We sought, among 13 crystals that contain barium, a crystal with a Young's modulus of 70 GPa to within 7 GPa. Candidates were calculated one after another with PBEsol using GPAW.

Earlier calculations provide the mean nearest-neighbour distance for all candidates, as summarised below.

```
candidate         structure  mean nearest-neighbour distance (Å)
BaAg2S2               P-3m1                                 2.71
Ba2BiAsO6             Fm-3m                                 2.13
BaLiP                 P-62m                                 3.00
BaSnO3     cubic perovskite                                 2.23
BaCaF4                 R-3m                                 2.41
Ba4GeBr4              P-43m                                 3.21
Ba2YNbO6              Fm-3m                                 2.21
Ba2BiPO6              Fm-3m                                 2.04
BaPt2           cubic Laves                                 2.96
Ba2TeS5                Cmm2                                 2.51
BaPbBi2              P4/mmm                                 3.57
BaS2                   C2/c                                 2.45
BaPb2             CdI2 type                                 3.22
```

Earlier results establish a tendency within crystals that contain barium: those with a larger mean nearest-neighbour distance mostly have a lower Young's modulus. The candidates were chosen with this in mind.

The search started with BaLiP, whose Young's modulus comes out as 45 GPa. Since the result is too low, BaAg2S2, whose mean nearest-neighbour distance is smaller at 2.71 Å, was calculated next, giving 50 GPa. With the value below the target, the search moved to BaS2, a crystal with a smaller mean nearest-neighbour distance (2.45 Å), which gives 35 GPa. The result for BaS2 runs counter to the rule of thumb, and the mean nearest-neighbour distance therefore cannot be the only consideration. As the result falls short of the target, we turned to a crystal with a smaller mean nearest-neighbour distance, namely BaSnO3 (2.23 Å), which yields 243 GPa. Linear estimation from the two most recent results points to a mean nearest-neighbour distance of about 2.41 Å. Among the remaining crystals, BaCaF4, with 2.41 Å, is closest and gave 68 GPa. This agrees with the target of 70 GPa within the tolerance, so this crystal is the one sought, identified after five runs.